For AgW (CsCl type), I searched for the pressure that gives a Fermi velocity of 4.12 ×10⁵ m/s within 0.01 ×10⁵ m/s, using r2SCAN in VASP. Only 0, 3, 6, 9 and 12 GPa can be run, and nothing in between.

I began at 0 GPa and got 3.90 ×10⁵ m/s. Too low at the extreme setting means the remaining settings are all on one side. The next run uses 6 GPa and returns 4.01 ×10⁵ m/s. The last two runs, joined by a straight line, reach the target at roughly 12.0 GPa. At 12 GPa, the nearest possible setting, the result is 4.12 ×10⁵ m/s. That is within the tolerance of the target, so the search stops here after three runs.